**Looking through phosphorus interstitials for the right defect formation energy**

Goal: find a crystal among 8 phosphorus interstitials with a defect formation energy of 4.67 eV ± 0.10 eV. Each candidate gets its own PBEsol run in VASP 6.6.1. From earlier calculations, the maximum shift of a host atom of each candidate is already known:

```
candidate  crystal structure                                                                      defect  max. shift of a host atom (Å)
AlInAsP                  R3m  P interstitial, −1.5% biaxial strain in the (0001) plane, cell of 29 atoms                            1.1
Ga4Sb3P                 Amm2                                            P interstitial, cell of 33 atoms                            1.3
Al2GaAs2P               P3m1                                            P interstitial, cell of 25 atoms                            1.1
WP                   WC type                                            P interstitial, cell of 37 atoms                            0.3
TaNbMoP3                P3m1    P interstitial, +1% biaxial strain in the (0001) plane, cell of 25 atoms                            0.3
Al3InP4                P-43m                                            P interstitial, cell of 33 atoms                            1.0
GaP              zinc blende                                            P interstitial, cell of 33 atoms                            0.7
AlIn6As6P                 Cm                                            P interstitial, cell of 29 atoms                            0.9
```

Earlier results for phosphorus interstitials show that those with a larger maximum shift of a host atom mostly have a lower defect formation energy. That guides which candidate to try.

Candidate 1 is the P interstitial in Al3InP4, with a defect formation energy of 3.17 eV. Too low. Going to a smaller maximum shift of a host atom, I picked the P interstitial in GaP (0.7 Å), which gives 4.69 eV. This result fits, so this crystal is the answer and the search ends.